Calculations with LDA in VASP are used to establish the thickness of a film with (100) faces that gives VO2 (rutile) a work function of 5.91 eV, to within 0.02 eV. Runs are limited to the following settings: 4.5, 6.8, 9.1 and 11.3 Å.

The initial run is carried out at 9.1 Å and gives 6.00 eV. This is too high. Since one run does not show which direction to take, a second run is made at 6.8 Å, giving 5.90 eV. The tolerance is met, and no further runs are needed. In all, two runs were made.